# Finding a crystal of the required band gap among crystals that contain magnesium

The question is which of 12 crystals that contain magnesium has a band gap of 5.69 eV, to within 0.20 eV. The band gap is calculated for one candidate at a time with HSE06@PBE in GPAW. These runs used structures relaxed previously with PBEsol.

Known values of mean atomic mass for all candidates:

```
candidate	mean atomic mass (u)
Mg3Zn5Se4S4 (Pm)	53
Mg3Ag2Se4 (P-43m)	67
Mg4TeSeS2 (P2/m)	46
MgSiO3 (R32)	20
MgZn2O3 (Imm2)	34
Mg4Si3GeN8 (P1)	23
Mg2SiGeN4 (Pc)	26
Mg4ZnO5 (I4/m)	24
MgZnSn2O6 (Pm)	42
Mg4H5F3 (Imm2)	13
Mg3Te2Se (P3m1)	68
MgZn2Cd3S6 (P3m1)	57
```

Earlier results for crystals that contain magnesium show that those with a higher mean atomic mass mostly have a smaller band gap, which guides the choice here. First up is MgZn2Cd3S6, which gives 2.44 eV. Too low. Moving to a lower mean atomic mass, we try Mg4Si3GeN8 (23 u), which gives 5.13 eV. The last two results, joined by a straight line, point to a mean atomic mass of about 16 u. Running Mg4H5F3 (13 u), the nearest remaining, gives 5.63 eV. That is the one. Three runs in all.